The aim here is to find the pressure at which the lattice parameter b of ZrPtSi4 (Amm2) reaches 3.47 Å, within 0.01 Å. This is done with calculations using PBEsol in VASP. Calculations can only be carried out at the following settings: 0, 3, 6 and 12 GPa.

The value at 0 GPa, the first setting tried, is 3.55 Å. At this stage the value is too high. Since pressure usually shortens the lattice parameters, the search moved to 6 GPa, and the calculation there gave 3.51 Å. Drawing a straight line through the last two results puts the target at about 12.0 GPa. The closest available setting is 12 GPa, and there the value is 3.47 Å. This meets the target of 3.47 Å within the tolerance, and the search ends.